## Finding the strain along [0001] under uniaxial stress at which Si3N4 (P31c) reached the band gap we wanted

What we set out to find was the strain along [0001] under uniaxial stress that brought the band gap of Si3N4 (P31c) to 4.71 eV within 0.03 eV, using LDA calculations in SIESTA. We did not relax the structures in these runs. That had been done beforehand with PBE. Only the settings -2.4, -1.2, 0, +1.2 and +2.4 % are admissible for the calculations.

Our first try was at 0 %, which came out at 4.44 eV. The value was below the target, but a single point did not show the direction, so we tried -2.4 % next and got 4.12 eV. A straight line through the last two runs reached the target at about +2.0 %. The nearest setting available was +2.4 %, and it gave 4.71 eV. This was close enough to 4.71 eV, so no further runs were needed.